The aim is to find the number of layers at which MoTe2 (P6_3/mmc) has a band gap of 0.84 eV, to within 0.02 eV. Calculations were carried out with optB88-vdW in SIESTA 5.4.2. Before these calculations, all structures were relaxed with rev-vdW-DF2. Calculations are available only at 1, 2, 3 and 4 layers.

The value obtained at 1 layer, the starting point, is 1.11 eV. The value from the first run, taken at an end of the range, was too high. Since the search cannot go further in that direction, it proceeds to 2 layers, where the value is 0.97 eV. Since the last change was in the correct direction but insufficient, 3 layers is tried next and yields 0.85 eV. This agrees with the target of 0.84 eV within the tolerance, and the search ends after three runs.

For reference, the runs are summarised below in the order of their execution.

| layers | band gap (eV) |
|---|---|
| 1 | 1.11 |
| 2 | 0.97 |
| 3 | 0.85 |